Choosing among films that contain magnesium by their surface energies

Problem: find a crystal among 12 films that contain magnesium with a surface energy of 1.11 J/m², within 0.04 J/m². Method: calculate the surface energy with MACE-MPA-0 in MACE, candidate by candidate.

We begin from earlier calculations, which give the following mean nearest-neighbour distance for the candidates.

| candidate | crystal structure | film | mean nearest-neighbour distance (Å) |
|---|---|---|---|
| MgSiO3(001) | C2/c | 7.4 Å | 1.71 |
| BaMgGe(100) | P4/nmm | 9.3 Å | 2.97 |
| Mg2ZnSi3N6(010) | Cm | 4.6 Å | 1.76 |
| Mg3ZnO4(110) | P4/mmm | 8.5 Å | 2.12 |
| MgO(110) | rock salt | 22.3 Å | 2.09 |
| MgHf2O5(001) | Cmcm | 15.7 Å | 2.00 |
| MgZnO2(11-20) | P3m1 | 6.6 Å | 1.93 |
| MgSe(110) | zinc blende | 10.5 Å | 2.55 |
| MgZn3O4(010) | Cm | 8.2 Å | 1.95 |
| Mg3P2(11-20) | P-3m1 | 12.4 Å | 2.56 |
| MgAlAu2(10-10) | P6_3/mmc | 11.5 Å | 2.66 |
| MgZn4S5(100) | I-4 | 17.1 Å | 2.31 |

The choice is guided by earlier results for films that contain magnesium, in which a larger mean nearest-neighbour distance mostly comes with a lower surface energy.

We begin with MgZn3O4(010). Its surface energy comes out as 1.04 J/m². Since the value is too low, we choose MgZnO2(11-20), whose mean nearest-neighbour distance is smaller, at 1.93 Å. Its result is 1.13 J/m². No further crystals need to be checked, since this one is within the tolerance of the target.